Step by step: reaching a chosen density in NbSbS4 (P-6m2) by changing the biaxial strain in the (0001) plane

We want to find the biaxial strain in the (0001) plane at which NbSbS4 (P-6m2) has a density of 4.780 g/cm³, allowing 0.008 g/cm³ either way. Each run is a calculation with LDA in GPAW. Runs are available at -1, 0, +1 and +2 % and at no other settings.

To begin, we try 0 %. The result is 4.883 g/cm³.

It helps to recall that stretching a crystal usually lowers its density. With the value too high, this points us toward +2 %, which gives 4.782 g/cm³. This result is close enough to the target, so the search stops after two runs.